The task is to find, among 10 crystals of space group P-3m1, a crystal whose elastic constant C33 is 66.78 GPa within 10.00 GPa. Each candidate is calculated in turn with PBE, using the unnamed plane-wave code.

The mean nearest-neighbour distance of every candidate is already known from earlier calculations. The table lists these values.

| candidate | mean nearest-neighbour distance (Å) |
|---|---|
| PdPtSn2 | 2.7670 |
| Eu3Te2S | 3.1156 |
| Zn2PbSe2S | 2.7279 |
| Cd2PbSe2S | 2.8694 |
| Sn3Te2S | 3.0757 |
| AlGaCu2O4 | 1.8979 |
| Mn2NiO3 | 2.1652 |
| La2YAl3O9 | 2.0405 |
| Ag3Br2Cl | 2.8699 |
| Hg2PbSe2S | 2.8935 |

Earlier results hold a useful trend for crystals of space group P-3m1. Their elastic constants C33 mostly fall as their mean nearest-neighbour distances rise, so a larger mean nearest-neighbour distance points to a lower elastic constant C33, and this guides the choice.

We start with Zn2PbSe2S and obtain 113.01 GPa. The value exceeds the target. A crystal with a larger mean nearest-neighbour distance is next, Cd2PbSe2S with 2.8694 Å, and it gives 90.92 GPa. From a straight line through the two latest results, the target lies at a mean nearest-neighbour distance of roughly 3.0240 Å. We take Sn3Te2S, with 3.0757 Å, and obtain 63.55 GPa. The match is within the tolerance, so the search over crystals is complete.